Among 8 crystals of space group R3m, one with a density of 4.78 g/cm³ is sought. The tolerance is 0.10 g/cm³. Candidates are calculated one after the other with PET-MAD-S 1.6 in UPET 0.3.1. Each candidate's mean atomic mass is given in the following table.

```
candidate   mean atomic mass (u)
Cd2Hg5Te7                 151.50
AlBSbN                     43.39
Cd5Se2S3                   81.62
Na2Hf3Cl8                  66.54
ZrNb3WC5                   61.38
Mg2PBr                     39.87
VGaC2                      36.17
Si5Ge2SnC2                 42.84
```

Among crystals of space group R3m, a higher mean atomic mass mostly goes with a higher density. Earlier results show this. The choice of candidate follows from it. Si5Ge2SnC2 is calculated first. Its density is 4.11 g/cm³. The result is below the target. So a crystal with a higher mean atomic mass comes next: ZrNb3WC5, at 61.38 u. It yields 8.94 g/cm³. A straight line through the last two results puts the target at a mean atomic mass of about 45.41 u. Of the remaining candidates, AlBSbN comes nearest, at 43.39 u. It gives 4.78 g/cm³. This crystal is the one sought. The search ends.